To see where the density of Li2PdO2 (Immm) comes to 4.55 g/cm³ within 0.01 g/cm³, I varied the biaxial strain in the (100) plane and calculated each case with PET-OMat-S in UPET 0.3.1. I can't choose the setting freely. The runs can be done at 0, +1, +2 and +3 % and at no other values.

At 0 %, the first result was 4.75 g/cm³. The last result was too high, and since stretching a crystal usually lowers its density, +1 % was the sensible next setting. That run gave 4.68 g/cm³. From a linear estimate based on the last two results, the target should lie near +2.9 %. I ran the closest available setting, +3 %, and got 4.55 g/cm³. That falls within the tolerance, so I did not need further runs. It took three runs in all.